### Screening crystals of three elements for a target minimum optical phonon frequency

Which of the 10 crystals of three elements reaches a minimum optical phonon frequency of 125.69 cm⁻¹, within 3.00 cm⁻¹? To answer this, PET-OMat-S calculations in UPET 0.3.1 are run for one candidate at a time.

Earlier calculations give the bulk modulus of each candidate, as listed below.

| candidate | structure | bulk modulus (GPa) |
|---|---|---|
| NiRuSi4 | P4/mmm | 152.4 |
| TaNb2C3 | P2/m | 294.1 |
| CoAuSi2 | Pmn2_1 | 144.8 |
| ScPb3B3 | R3m | 46.2 |
| InPt5Pb | P4/mmm | 148.8 |
| NbVO4 | Imm2 | 104.0 |
| Rh4PbAs | R-3m | 150.4 |
| Fe3Ni5Pt4 | Amm2 | 148.6 |
| PdPt2Si | P2_1/m | 149.3 |
| CrMoSi2 | P2_1 | 185.1 |

Guiding the choice is a trend seen in earlier results for crystals of three elements, where a higher bulk modulus mostly goes with a higher minimum optical phonon frequency.

Starting with ScPb3B3, the calculation gives 24.56 cm⁻¹. Too low. Next comes CrMoSi2, whose bulk modulus is higher, at 185.1 GPa, and its result is 142.67 cm⁻¹. The last two results, joined by a straight line, point to a bulk modulus near 165.1 GPa. Next is NiRuSi4, whose bulk modulus of 152.4 GPa is closest, and it gives 125.88 cm⁻¹. Here the search stops, since this crystal meets the target within the tolerance.